Finding a crystal with the wanted bulk modulus among crystals of space group Pm-3m

Which of these 11 crystals of space group Pm-3m has a bulk modulus of 87.1 GPa, within 7.0 GPa? I calculated the bulk modulus with SevenNet-l3i5 in SevenNet 0.13.0, one candidate at a time.

I collected the mean nearest-neighbour distance of the candidates from earlier calculations in this table:

```
candidate  mean nearest-neighbour distance (Å)
MgZn3Se4                                  2.71
Mg3ZnSeS3                                 2.64
Zn3CdO4                                   2.24
FeNi3O4                                   2.13
Sc3InC                                    2.47
Mn4N                                      2.03
Sc3InN                                    2.42
Li12Ag3Hg                                 2.79
Ce3ZrO8                                   2.29
Ta4CN3                                    2.21
W3SnC                                     2.30
```

For crystals of space group Pm-3m, earlier results point to a pattern: a larger mean nearest-neighbour distance usually comes with a lower bulk modulus. That is what I went by here. First candidate: Li12Ag3Hg, with 20.5 GPa. Too low. I moved to Mg3ZnSeS3, whose mean nearest-neighbour distance is smaller at 2.64 Å, and got 71.4 GPa. Since the result is below the target, I picked Sc3InC, with a smaller mean nearest-neighbour distance of 2.47 Å. Its result is 87.8 GPa. That is close enough to 87.1 GPa, so the search ends with this crystal.